Problem: which of 11 crystals that contain zirconium has a volume per atom of 13.0 Å³, to within 0.1 Å³? We calculate the volume per atom with AM05+U in VASP, one candidate at a time. As a guide we use the mean atomic mass, known for all candidates and listed below.

```
candidate,mean atomic mass (u)
Mg2ZrTiO6 (P4/mmm),28.4
Sr2ZrTiO6 (P4mm),41.0
ZrO2 (P4_2/mnm),41.1
Sr2ZrTiO6 (I4/m),41.0
ZrTiO4 (Cmmm),33.8
Ca2ZrTiO6 (P4/mmm),31.5
Sr2ZrTiO6 (P4/mmm),41.0
ZrTiPb2O6 (Pmm2),64.9
ZrO2 (P3_121),41.1
Sr2ZrTiO6 (Amm2),41.0
ZrTiPb2O6 (P4/mmm),64.9
```

Earlier results for crystals that contain zirconium show that those with a higher mean atomic mass mostly have a larger volume per atom. We use this to decide which candidate to try next.

The first calculation, for ZrTiO4, gives 11.7 Å³. The result is below target, so Sr2ZrTiO6 (I4/m), with a higher mean atomic mass of 41.0 u, is next. It gives 13.0 Å³. This crystal matches the target of 13.0 Å³, and the search ends after two runs.